Calculations with MACE-MPA-0 in MACE are used to find the strain along [100] under uniaxial stress that brings the density of Fe5CoNi2B8 (Pm) to 7.135 g/cm³, within 0.006 g/cm³. Calculations are available only at the following settings: -2, -1, 0, +1 and +2 %.

The run at -1 % comes first and gives 7.223 g/cm³. It is known that stretching a crystal usually lowers its density. As the value is too high, the search moves to 0 % and obtains 7.194 g/cm³.

A straight line through the two latest runs gives about +2.0 %. Rounded to the nearest setting, +2 %, the run yields 7.135 g/cm³. This is within the tolerance, which ends the search after three runs.